The aim is to find a crystal among 14 crystals of three elements whose effective electron mass is 0.186 mₑ, accurate to 0.030 mₑ. Candidates are run one at a time with PBEsol in VASP 6.6.1. The minimum direct gap of each candidate is already known from earlier calculations and is listed below.

```
candidate	minimum direct gap (eV)
ScAgS2 (P3m1)	1.89
GaIn6P7 (R3m)	0.45
Ag3Br2Cl (P-6m2)	0.68
ZnSiO3 (R-3c)	2.65
KNbO3 (R3m)	2.99
ThCdSe3 (Cmcm)	0.80
Zn2SiO4 (I-42d)	2.80
B2CS (R3m)	2.78
Zr3Ge3N8 (Imm2)	1.16
LiClO4 (P4_2/nmc)	5.51
Mg2P2O7 (C2/m)	5.59
ScNbS4 (I-4)	2.06
Cu2GeO2 (C2/c)	1.34
K2SiF6 (Fm-3m)	7.46
```

In earlier work on crystals of three elements, the effective electron mass has generally been larger where the minimum direct gap is larger, so we pick candidates with that in mind. We start with ScNbS4, which gives 1.551 mₑ. Too high, then, so we look for a smaller minimum direct gap and pick GaIn6P7 (0.45 eV). The result is 0.060 mₑ. The linear estimate from the last two results is a minimum direct gap of about 0.59 eV. The closest remaining candidate is Ag3Br2Cl, at 0.68 eV, which gives 0.181 mₑ. This is the crystal we were looking for, so the search ends here.